## Which thickness of a film with (100) faces gives NbSiAs (P4/nmm) the wanted mean nearest-neighbour distance

Using VASP with PBEsol, we vary the thickness of a film with (100) faces for NbSiAs (P4/nmm) until its mean nearest-neighbour distance comes to 2.559 Å, within 0.002 Å. Runs are possible only at 3.5, 6.9, 10.4 and 13.9 Å, so the answer is limited to these settings.

At 10.4 Å, the first result is 2.564 Å. Too high, but a single run does not tell us the direction. At 13.9 Å the result is 2.569 Å. The last step went the wrong way, so the next run is at 6.9 Å, on the other side. It gives 2.558 Å. That meets the target of 2.559 Å within the tolerance. The search ends after three runs.

All runs so far are collected below in the order they were carried out.

| thickness (Å) | mean nearest-neighbour distance (Å) |
|---|---|
| 10.4 | 2.564 |
| 13.9 | 2.569 |
| 6.9 | 2.558 |